Which of 13 crystals that contain gallium has a formation energy of -1.87 eV/atom, within 0.07 eV/atom? We calculate the formation energy with r2SCAN in the unnamed code, one candidate after another. Each candidate comes with a known mean atomic mass, collected in the table below.

<table>
<tr><th>candidate</th><th>mean atomic mass (u)</th></tr>
<tr><td>GaInAsN (I2_12_12_1)</td><td>68.4</td></tr>
<tr><td>Nb3Ga (Pm-3n)</td><td>87.1</td></tr>
<tr><td>Ga2InB2Sb5 (R3m)</td><td>88.5</td></tr>
<tr><td>GaInAu2S4 (I-4)</td><td>88.3</td></tr>
<tr><td>Sc2AlGa4InO12 (P1)</td><td>35.1</td></tr>
<tr><td>Ga6PN5 (P31m)</td><td>43.3</td></tr>
<tr><td>Ga5Sb3As2 (Imm2)</td><td>86.4</td></tr>
<tr><td>AlGa3Bi3As (Pmm2)</td><td>117.3</td></tr>
<tr><td>Ga2In2Sb3P (Cmm2)</td><td>95.7</td></tr>
<tr><td>Sc5GaN6 (P-3m1)</td><td>31.5</td></tr>
<tr><td>AlGa2Cd3Bi3Te3 (Cc)</td><td>126.1</td></tr>
<tr><td>GaCuS2 (R-3m)</td><td>49.3</td></tr>
<tr><td>GaPt3 (I4/mcm)</td><td>163.7</td></tr>
</table>

The choice follows a trend from earlier results for crystals that contain gallium: where the mean atomic mass is higher, the formation energy is mostly higher as well. The search starts at GaInAsN, whose formation energy is -0.12 eV/atom. To bring the result down, we take a crystal with a lower mean atomic mass, namely Sc5GaN6 at 31.5 u. Its result is -1.85 eV/atom. The result matches the target within the tolerance, which identifies this crystal as the one sought.